Step by step: reaching a chosen minimum direct gap in TiO2 (I4_1/amd) by changing the biaxial strain in the (001) plane

Here we search for the biaxial strain in the (001) plane that gives TiO2 (I4_1/amd) a minimum direct gap of 2.349 eV, with a tolerance of 0.010 eV, by running rev-vdW-DF2 calculations in CP2K 2026.2. The geometry of each crystal comes from an earlier relaxation with PBEsol, a separate method. Runs are available at -2, -1, 0, +1 and +2 % and at no other settings.

To begin, we try 0 %. The result is 2.451 eV. We are above the target, so we need a second point to see the trend. At −1 % we get 2.523 eV. From a linear estimate through the last two runs we get about +1.4 %, so we run at the nearest available setting, +1 %. It gives 2.393 eV. A straight line through the last two runs reaches the target at about +1.7 %. The nearest available setting is +2 %, which gives 2.345 eV. That result is close enough to 2.349 eV, and we can stop.

For reference, here are all the runs from this section, in the order they were carried out.

```
strain (%),minimum direct gap (eV)
0,2.451
-1,2.523
1,2.393
2,2.345
```